# Density of Si5Ge2Sn3 (R3m) and the pressure required for a given value

The density of Si5Ge2Sn3 (R3m) is to be brought to 4.363 g/cm³, within 0.020 g/cm³, by adjusting the pressure. Each run is a GFN1-xTB calculation in tblite. Results can be obtained at 0, 1.5, 3 and 6 GPa and at no other setting.

Starting at 0 GPa, one obtains 4.194 g/cm³. The value so far is too low. Since pressure raises the density, the next setting is 1.5 GPa, which gives 4.288 g/cm³.

From the last two runs, a linear estimate puts the target at about 2.7 GPa. At 3 GPa, the nearest setting to this, the result is 4.373 g/cm³. The result meets the target within the tolerance, and the search stops here, after three runs.